## Matching a target substitution energy among silver-doped crystals

The aim was to find which of 8 silver-doped crystals had a substitution energy of 1.65 eV, within 0.20 eV. The substitution energy was calculated with PBE in VASP, one candidate at a time. Values of the distance to the site's neighbours, taken from earlier calculations, were available for all candidates and are listed below.

| candidate | crystal structure | defect | mean distance to neighbours (Å) |
|---|---|---|---|
| TaAl5CuW | P4/mmm | Ag-doped, cell of 32 atoms | 2.8196 |
| Mg3Zn2CdO6 | P3m1 | Ag-doped, cell of 36 atoms | 2.2477 |
| Al | fcc | Ag-doped, cell of 36 atoms | 2.8721 |
| PdIr2 | I4/mmm | Ag-doped, cell of 27 atoms | 2.7706 |
| SiO2 | P4_2/mnm | Ag-doped, cell of 24 atoms | 2.0085 |
| SrCu2Sb2 | Cmme | Ag-doped, cell of 30 atoms | 2.8434 |
| Y2NiPtBi2 | R3m | Ag-doped, cell of 24 atoms | 2.9653 |
| PdPtSi | half-Heusler | Ag-doped, cell of 24 atoms | 2.5476 |

For silver-doped crystals, earlier results showed that the substitution energy was mostly lower where the distance to the site's neighbours was larger. The search made use of this. Ag-doped PdIr2 was calculated first and gave 1.08 eV. Since the value was below the target, the search moved to a smaller distance to the site's neighbours with Ag-doped PdPtSi, at 2.5476 Å, which gave 1.62 eV. This crystal met the tolerance, and the search stopped after two runs.